We look for the biaxial strain in the (001) plane that gives LaYAl2O6 (I-42m) a volume per atom of 10.914 Å³, within 0.020 Å³, using MACE-MPA-0 calculations in MACE. The available runs cover -0.8, 0, +0.8 and +1.6 % and nothing in between.

We start at 0 % and obtain 10.793 Å³. So far the result is too low, and stretching a crystal usually gives it more volume. That points the search toward +0.8 %, where the value becomes 10.901 Å³. This lies close enough to the target to end the search.